The task: find, among 14 crystals of space group P4mm that contain oxygen, a crystal whose minimum direct gap is 2.854 eV within 0.060 eV. We run PBE+D3(BJ) in VASP, one candidate at a time.

The table shows the formation energy of every candidate, taken from earlier calculations.

| candidate | formation energy (eV/atom) |
|---|---|
| LiSbO2 | -1.590 |
| LiAsO2 | -1.382 |
| CdPb3O4 | -1.033 |
| Zn2CdSn3O6 | -1.106 |
| Mg3Sn5O8 | -1.711 |
| AlBiO3 | -2.184 |
| BaZrI2O2 | -2.470 |
| NaNbSb2O6 | -1.731 |
| MgCdSnO3 | -1.498 |
| TiZnBi2O6 | -1.836 |
| SrZrI2O2 | -2.559 |
| LuScI2O2 | -2.831 |
| LuScBr2O2 | -2.997 |
| CaZrI2O2 | -2.591 |

In earlier results for crystals of space group P4mm that contain oxygen, the minimum direct gap was mostly smaller where the formation energy was higher. This tells us which candidate to try next.

First up is Mg3Sn5O8, which gives 1.248 eV. That is too low, so the next pick has a lower formation energy: LuScBr2O2, at -2.997 eV/atom. It gives 3.821 eV. A straight line through the last two results puts the target at a formation energy of about -2.514 eV/atom. The nearest remaining candidate is BaZrI2O2, at -2.470 eV/atom, and it gives 1.796 eV. Drawing a line through the last two points, the target sits near a formation energy of -2.745 eV/atom. LuScI2O2 comes closest with -2.831 eV/atom and gives 2.814 eV. The search stops with this crystal, since it is the one we were looking for.